## A target Fermi velocity among crystals of space group Pmmm that contain molybdenum

Among 11 crystals of space group Pmmm that contain molybdenum, we look for a Fermi velocity of 3.9 ×10⁵ m/s, within 0.1 ×10⁵ m/s. Calculations with PBEsol in GPAW handle one candidate at a time. We already know the mean atomic mass of all candidates. Here it is:

| candidate | mean atomic mass (u) |
|---|---|
| VMoSi2 | 50.77 |
| NbCoRuMo | 87.21 |
| TaCoRuMo | 109.23 |
| TaW2Mo | 161.15 |
| AlRhMo | 75.28 |
| TiCoRuMo | 75.95 |
| Ru3Mo | 99.79 |
| TaNbMo2 | 116.44 |
| NiPtMo2 | 111.42 |
| AlNiCuMo | 61.29 |
| CoRuWMo | 109.95 |

Among crystals of space group Pmmm that contain molybdenum, a higher mean atomic mass usually goes with a higher Fermi velocity. The search uses this as a guide. First up is Ru3Mo, with a result of 4.4 ×10⁵ m/s. The result is too high. The next pick is NbCoRuMo, with a lower mean atomic mass of 87.21 u. It returns 4.4 ×10⁵ m/s. This is above the target. A candidate with a lower mean atomic mass should help, and AlRhMo has one, at 75.28 u. Its result is 3.9 ×10⁵ m/s. That makes this crystal the answer. It took three runs to find it.